## Finding the biaxial strain in the (0001) plane that gives BN (P6_3/mmc) a chosen minimum direct gap

Calculations with rev-vdW-DF2 in Quantum ESPRESSO are used to find out at which biaxial strain in the (0001) plane the minimum direct gap of BN (P6_3/mmc) equals 3.545 eV, within 0.020 eV. Only the following settings are available for runs: -2, -1, 0, +1 and +2 %.

At +1 %, the starting point, the result is 3.433 eV.

The first value lies below the target. To learn which way to move, we add a run at -1 %, giving 3.588 eV.

The linear estimate from the last two runs is about -0.4 %. The nearest setting we can use is 0 %, and it yields 3.510 eV.

No setting meets the target of 3.545 eV. Its value lies between the results for the neighbouring settings -1 % and 0 %, but both miss the tolerance. The nearer one is 0 %, which gives 3.510 eV. Interpolating linearly between them, the target would be reached at about -0.4 %.